**Choosing the biaxial strain in the (100) plane that gives MgCd2Te2S (Imm2) a target mean nearest-neighbour distance**

Let us find the biaxial strain in the (100) plane at which MgCd2Te2S (Imm2) reaches a mean nearest-neighbour distance of 2.7224 Å, to within 0.0010 Å. We try settings one at a time, calculating each with UPET 0.3.1 at the PET-OMat-S level. For this exercise, a calculation can be done at 0, +1, +2 and +3 %, but not in between or beyond these values.

Our first try is at +2 %, and it comes out at 2.7122 Å.

The current value is too low, and stretching a crystal usually moves its atoms apart. Both together point to +3 % as the next setting. Running it gives 2.7221 Å.

This is within the tolerance, so the search ends here.